# Searching crystals that contain zinc for a wanted band gap

The target is a band gap of 3.24 eV, within 0.10 eV, among 14 crystals that contain zinc. Each candidate's band gap is calculated in turn with mBJ in VASP. Structure relaxation was done earlier, with r2SCAN.

The candidates and their known mean atomic masses are as follows.

```
candidate             mean atomic mass (u)
ZnAl4CdSe8 (C2)                         66
MgZnO2 (Pmmn)                           30
ZnGeAsP (I2_12_12_1)                    61
Zn4AlInO7 (P6_3/mmc)                    40
Zn4TeSe3 (P3m1)                         78
Zn3CdSeS3 (R3m)                         60
Zn6SeS5 (P3m1)                          53
Zn2PHS5 (P-1)                           36
MgZnGe2O4 (Cm)                          37
HfZnCu2S4 (I-42m)                       62
CdZnS2 (P-4m2)                          60
ZnGeN2 (Pna2_1)                         42
ZnH2SO5 (P-1)                           20
Zn2PHSe5 (P-1)                          62
```

The choice of candidates rests on earlier results for crystals that contain zinc: those with a higher mean atomic mass mostly have a smaller band gap. Zn2PHSe5 comes first. The calculation gives 2.41 eV. The result is below the target, so I took Zn6SeS5, with a lower mean atomic mass of 53 u. It gives 3.09 eV. That is too low, so the next candidate has a lower mean atomic mass: ZnGeN2, at 42 u. It gives 2.96 eV. Against the rule of thumb, ZnGeN2 moved the value away from the target. The mean atomic mass evidently does not decide alone. I continued from there. Since the value is too low, the next choice is MgZnGe2O4, whose mean atomic mass is lower at 37 u. The result is 1.82 eV. Contrary to expectation from mean atomic mass, the result for MgZnGe2O4 lies further from the target. The search continues with another candidate. Since the value is too low, the next choice is ZnH2SO5, whose mean atomic mass is lower at 20 u. The result is 7.22 eV. Since the value is too high, the next choice is Zn2PHS5, whose mean atomic mass is higher at 36 u. The result is 3.16 eV. So this crystal is the one that was wanted, and no further candidates need to be checked.